## A screen of crystals that contain titanium by transverse speed of sound

The target is a transverse speed of sound of 5.4 km/s, within 0.1 km/s. There are 11 crystals that contain titanium to choose from. Candidates are calculated one by one, using MACE-MPA-0 in MACE. Earlier calculations give the volume per atom of each candidate. The table lists them.

```
candidate   structure  volume per atom (Å³)
TiAlCN            R3m                   9.6
Ti2Al3Rh         Pmm2                  15.4
ZrHfTi2N4        P4mm                  10.9
ZrHfTiSe6        P3m1                  21.4
LaYTi2O6        P-3m1                  13.6
BaSrZrTiO6      F-43m                  13.8
TiTaMo2       Heusler                  16.5
TiTaSiC        P4/mmm                  13.6
Zr6TiTe2        P-62m                  21.9
Ti2AlAs          Imm2                  16.5
Ti4AlN5          R-3m                   9.4
```

Earlier results for crystals that contain titanium show a trend. Those with a larger volume per atom mostly have a lower transverse speed of sound. This guides the choice. Start with ZrHfTi2N4. The calculation gives 4.1 km/s. Too low. The next candidate needs a smaller volume per atom. That is Ti4AlN5, at 9.4 Å³. Its result is 5.4 km/s. The value lies within the tolerance. The crystal we wanted has been found.